Among 9 crystals with the wurtzite structure, we seek a crystal whose elastic constant C44 equals 124 GPa to within 4 GPa. Candidates are calculated one after the other with r2SCAN+D3(BJ), using GPAW. From earlier calculations, the mean nearest-neighbour distance of the candidates is as follows.

\begin{tabular}{lr}
\hline
candidate & mean nearest-neighbour distance (Å) \\
\hline
GaAs & 2.44 \\
AlP & 2.36 \\
ZnSe & 2.43 \\
CdS & 2.53 \\
AlN & 1.89 \\
AlAs & 2.45 \\
BP & 1.95 \\
GaP & 2.36 \\
InP & 2.54 \\
\hline
\end{tabular}

Among crystals with the wurtzite structure, a larger mean nearest-neighbour distance has mostly gone with a lower elastic constant C44 in earlier results, and the choice is made accordingly. ZnSe is calculated first and gives 25 GPa. This is too low, so a crystal with a smaller mean nearest-neighbour distance is taken next: AlN, with a mean nearest-neighbour distance of 1.89 Å. It gives 123 GPa. This crystal is therefore the one sought, and the search ends.